Looking for an estimated Vickers hardness of 3.14 GPa within 0.30 GPa among 10 crystals that contain indium, calculating one candidate at a time with PBEsol in VASP. For a start, here is the volume per atom of each candidate from earlier calculations.

| candidate | structure | volume per atom (Å³) |
|---|---|---|
| GaInP2 | P-4m2 | 22.627 |
| Ga3InSb2As2 | P3m1 | 27.020 |
| GaIn3P4 | Pmm2 | 23.972 |
| Ga2In3P5 | C2 | 23.106 |
| Al2In3As3P2 | Cm | 24.879 |
| Ga2In2SbAsP2 | Pm | 25.341 |
| GaInN2 | P3m1 | 13.395 |
| Al3InN4 | P-43m | 11.583 |
| In4Sb2AsP | P3m1 | 30.624 |
| In4Sb3As | P-4m2 | 32.974 |

For crystals that contain indium, past results show volume per atom and estimated Vickers hardness mostly moving in opposite directions: a larger volume per atom, a lower estimated Vickers hardness. That steers the search.

Ga2In3P5 goes first and gives 5.92 GPa. The last result is above the target, so the search moves to a larger volume per atom. Ga3InSb2As2, with 27.020 Å³, gives 4.62 GPa. Drawing a straight line through the two latest points suggests a volume per atom near 31.476 Å³. So next is In4Sb2AsP (30.624 Å³): 3.31 GPa. So this crystal is the one the search was after. Done after three runs.